Using PBEsol in VASP, we searched for the biaxial strain in the (10-10) plane at which the density of In2PN (P3m1) came to 5.71 g/cm³, within 0.01 g/cm³. Because runs were possible at -0.8, 0, +0.8 and +1.6 % only, the search was restricted to this set of settings.

At 0 %, the first calculation gave 5.66 g/cm³.

At this point the value was too low. From physics, stretching a crystal usually lowers its density. Following this, -0.8 % was run next and gave 5.71 g/cm³.

This was within the tolerance of the target, so the search ended.